Calculations with r2SCAN in the unnamed plane-wave code are used to find the share of N replaced by As that brings the lattice parameter a of InN (wurtzite) to 4.1557 Å within 0.0400 Å. Calculations are available only at the following settings: 0, 33.3, 66.7, 83.3 and 100 %.

The first run, at 100 %, gives 4.3103 Å. The first run used the setting at one end of the available range, and its result was too high. Only settings on one side therefore remain, and the next run uses 66.7 %. It gives 4.0473 Å. A straight line through the last two runs reaches the target at about 80 %. The nearest available setting is 83.3 %, which gives 4.1738 Å. The result agrees with the target of 4.1557 Å within the tolerance, so no further runs are needed.